# Biaxial strain in the (001) plane as a control of the density in FeCu2SiTe4 (Fmm2)

This section locates, by PBEsol calculations in GPAW, the biaxial strain in the (001) plane for which the density of FeCu2SiTe4 (Fmm2) equals 5.952 g/cm³ within 0.008 g/cm³. Calculations are available only at -1.6, -0.8, 0, +0.8 and +1.6 %.

A first run at 0 % returns 5.908 g/cm³.

It is known that stretching a crystal usually lowers its density. As the result was too low, the search moved to -0.8 % and obtained 5.947 g/cm³.

The target of 5.952 g/cm³ is thus met within the tolerance, and the search stops here.